Screening crystals that contain tellurium for a target volume per atom

A search was undertaken among 12 crystals that contain tellurium for a volume per atom of 32.68 Å³, within 0.70 Å³. Candidates are treated individually, with r2SCAN in VASP 6.6.1.

The search can draw on the mean atomic mass, which is known for each candidate and listed below.

\begin{tabular}{lrr}
\hline
candidate & structure & mean atomic mass (u) \\
\hline
Sn4PbTe5 & I4/mmm & 132.00 \\
Sr2CuTeO6 & I4/m & 46.24 \\
Mg3Zn3Te5Se & P3m1 & 82.17 \\
Cd3HgPb2Te4Se2 & Cm & 135.05 \\
BaTe & rock salt & 132.47 \\
NbInTe4 & Imma & 119.69 \\
GaAgTe2 & P3m1 & 108.20 \\
Ge4SnTe2S3 & R3m & 76.06 \\
CuTeCN & P6\_3mc & 54.29 \\
Cd6TeS5 & Cm & 80.20 \\
SrPb2TeO6 & Fm-3m & 72.56 \\
Pb6Te3Se2S & Cm & 151.33 \\
\hline
\end{tabular}

Earlier results for crystals that contain tellurium show that those with a higher mean atomic mass mostly have a larger volume per atom, and this guides the choice of candidates. The search started from GaAgTe2, for which the calculated volume per atom is 27.29 Å³. Because the result is too low, a candidate with a higher mean atomic mass followed, namely Sn4PbTe5 with 132.00 u. The calculated value is 32.91 Å³. As this agrees with the target of 32.68 Å³, the crystal in question is the one sought, found after two runs.